Crystals of two elements screened for a target band gap

We search 10 crystals of two elements for a band gap of 3.8 eV, within 0.1 eV. Each candidate needs its own calculation. These use LDA in PySCF 2.15.1. These calculations start from structures relaxed with r2SCAN.

Each candidate comes with a known mean atomic mass. Here are the values.

```
candidate	mean atomic mass (u)
GeO2 (I-42d)	34.88
GeSe (rock salt)	75.80
Na2Se (antifluorite)	41.65
CaSe (rock salt)	59.52
BaGe3 (R-3m)	88.81
LuAu (CsCl type)	185.97
NbAs2 (C2/m)	80.92
Rb2S (antifluorite)	67.67
GaN (rock salt)	41.87
AlSb (Cmcm)	74.37
```

Among crystals of two elements, a higher mean atomic mass mostly goes with a smaller band gap. This is known from earlier results. It guides the choice of candidates. We begin with NbAs2, which gives 0.0 eV. The result is below the target. The next candidate should have a lower mean atomic mass. We take GeO2, whose mean atomic mass is 34.88 u. It gives 3.8 eV. This is the crystal we were looking for. The search stops here.